# Picking a crystal from crystals that contain cadmium to match a set Debye temperature

The task is to pick from 11 crystals that contain cadmium one whose Debye temperature is 341.37 K, to within 9.00 K. I run PBEsol calculations in SIESTA 5.4.2 for one candidate after another. I start from the volumes per atom found in earlier calculations, listed here for each candidate.

```
candidate,structure,volume per atom (Å³)
Cd2SeS,I-42d,26.1
MgZn2CdO4,P3m1,12.8
ZnCdGeO4,Pmma,11.8
BaCd2P2,P-3m1,24.8
Mg3Cd5Si4,P-43m,21.3
CdPdO2,Pmna,14.0
Cd3Ni,Cu3Au type,17.3
CdSnF4,R-3m,14.6
Sc2CdO4,spinel,12.9
CdWN2,P6_3/mmc,11.4
Cd2SeS,P4/mmm,21.1
```

Among crystals that contain cadmium, a larger volume per atom has mostly gone with a lower Debye temperature in earlier results, and this guides my choice. The first candidate is CdSnF4. Its Debye temperature is 267.81 K. Too low. I move to a smaller volume per atom and choose CdWN2 (11.4 Å³), which gives 398.00 K. A straight line through the last two results puts the target at a volume per atom of about 12.8 Å³. Of the crystals left, MgZn2CdO4 comes nearest (12.8 Å³), and it gives 335.89 K. With this I have found the crystal for the target of 341.37 K after three runs.